### Finding the biaxial strain in the (001) plane that sets the band gap of ZrHfO4 (I4_1/a)

Goal: find the biaxial strain in the (001) plane that gives ZrHfO4 (I4_1/a) a band gap of 3.931 eV, to within 0.040 eV. Each run is a TPSS calculation in VASP 6.6.1. Geometries were taken from an earlier relaxation with r2SCAN. The available settings are 0, +1, +2 and +3 %. No other settings can be run.

First run: 0 %, giving 4.429 eV.

The first run used an end setting and gave a value that was too high. Only settings on one side remain. The next is +2 %, which gives 4.019 eV.

Right direction, but too short. We continue to +3 % and get 3.823 eV.

No setting meets the target. +2 % and +3 % are neighbours, and the target of 3.931 eV lies between their results. Neither is within the tolerance. The closest is +2 %, with 4.019 eV. A straight line between the two reaches 3.931 eV at about +2.4 %.

The runs appear below in the order in which they were done.

| strain (%) | band gap (eV) |
|---|---|
| 0 | 4.429 |
| 2 | 4.019 |
| 3 | 3.823 |